Selecting from films that contain titanium by density of states near the Fermi level

One candidate at a time, calculations with r2SCAN in the unnamed plane-wave code determine the density of states near the Fermi level until one of 12 films that contain titanium gives 0.806 states/eV per atom within 0.020 states/eV per atom.

The following table gives the mean nearest-neighbour distance of each candidate from earlier calculations.

| candidate | crystal structure | film | mean nearest-neighbour distance (Å) |
|---|---|---|---|
| Ti5Ru4W(110) | P4/mmm | 8.6 Å | 2.593 |
| Ti2Si2GeC(010) | – | 9 Å, C at the surface | 2.034 |
| ZrHfTiN3(11-20) | P3m1 | 4.7 Å | 2.125 |
| TiRu2Si(110) | Heusler | 6.3 Å | 2.524 |
| TiTaC2(110) | P4/mmm | 6.6 Å | 2.142 |
| Ti4CO(110) | I4_1md | 7.4 Å | 2.060 |
| TiCu(100) | P4/nmm | 9.4 Å | 2.541 |
| Ti2AlGa(110) | Pmmm | 9.3 Å | 2.766 |
| HfTi3N4(010) | C2/m | 7.6 Å | 2.024 |
| TiSe(001) | Pnma | 9.4 Å | 2.544 |
| Ti3CN2(100) | C2/m | 13.5 Å | 2.064 |
| TiAlCu2(110) | Heusler | 6.3 Å | 2.559 |

The search relies on a trend from earlier results for films that contain titanium: where the mean nearest-neighbour distance is larger, the density of states near the Fermi level is mostly higher as well.

The search starts with TiCu(100), whose density of states near the Fermi level comes out at 0.766 states/eV per atom. Too low. A candidate with a larger mean nearest-neighbour distance follows, namely Ti5Ru4W(110) at 2.593 Å, and yields 0.833 states/eV per atom. A straight line through the last two results puts the target at a mean nearest-neighbour distance of about 2.572 Å. Among the remaining candidates, TiAlCu2(110) comes nearest (2.559 Å) and gives 0.794 states/eV per atom. The crystal therefore fits the target, which ends the search.